### Search over strain along [001] under uniaxial stress for the mean nearest-neighbour distance of TaFePb2O6 (Fm-3m)

TaFePb2O6 (Fm-3m), mean nearest-neighbour distance. Want 2.1464 Å, within 0.0010 Å. Will scan strain along [001] under uniaxial stress. PET-OMat-S calculations in UPET. The available settings are -3, -2, -1 and 0 %. Nothing in between can be run.

Initial setting 0 %. Got 2.1532 Å. -1 % is next, because stretching a crystal usually moves its atoms apart and the value so far is too high. It gives 2.1464 Å. This is within the tolerance of the target. The search ends.